The task is to find, among 8 films with (111) faces, a crystal with a surface energy of 0.73 J/m², give or take 0.07 J/m². We compute the candidates one by one with PBEsol in VASP.

Earlier calculations give the mean nearest-neighbour distance of each candidate. They are listed below.

| candidate | crystal structure | film | mean nearest-neighbour distance (Å) |
|---|---|---|---|
| Fe3Pt(111) | Cu3Au type | 8.5 Å | 2.5665 |
| CuAu3(111) | Cu3Au type | 11.5 Å | 2.7596 |
| Cu(111) | fcc | 16.5 Å | 2.5111 |
| LaB6(111) | Pm-3m | 11.9 Å | 1.8316 |
| Cs2SnCl6(111) | Fm-3m | 11.9 Å | 2.7057 |
| Cs2ZrI6(111) | Fm-3m | 6.7 Å | 3.0755 |
| Al3Ag(111) | Cu3Au type | 9.3 Å | 2.8235 |
| LaSn3(111) | Cu3Au type | 8.2 Å | 3.2678 |

Earlier results for films with (111) faces show that a larger mean nearest-neighbour distance mostly goes with a lower surface energy. This guides the choice. We start with CuAu3(111), which gives 1.09 J/m². Above target. Al3Ag(111) has a larger mean nearest-neighbour distance, 2.8235 Å, and gives 0.73 J/m². The result meets the target of 0.73 J/m², so this is our crystal.